### Target volume per atom of Zr2HfTiO8 (P-42m): scan in strain along [001] under uniaxial stress

This section finds the strain along [001] under uniaxial stress giving Zr2HfTiO8 (P-42m) a volume per atom of 10.59 Å³, within 0.01 Å³, using PET-OMAD-S calculations in UPET. No runs are provided outside the set -3, -2, -1 and 0 %.

The search starts at 0 %, which gives 10.68 Å³. The current value is too high. Since stretching a crystal usually gives it more volume, the next setting is −1 %, which gives 10.63 Å³. The last two runs, joined by a straight line, give an estimate of −1.8 %. At −2 %, the nearest setting available, the result is 10.59 Å³. That lies within the tolerance, so no further runs are made.

Table of runs, in the order performed:

```
strain (%)  volume per atom (Å³)
0                          10.68
−1                         10.63
−2                         10.59
```